The question addressed is which strain along [010] under uniaxial stress gives YScIn2N4 (Fmmm) a band gap of 1.166 eV to within 0.010 eV. The answer comes from a series of PBE calculations in Quantum ESPRESSO 7.5. Runs are possible only at the following settings: -1.5, 0, +1.5 and +3 %.

The first run, at +1.5 %, gives 1.083 eV. This is too low, and a single run does not show which way the setting should move, so a second run follows at +3 %. It gives 1.002 eV.

A straight line through the last two runs reaches the target at about 0.0 %. The nearest available setting is 0 %, which gives 1.166 eV. This meets the target within the allowed tolerance, and the search ends with three runs in total.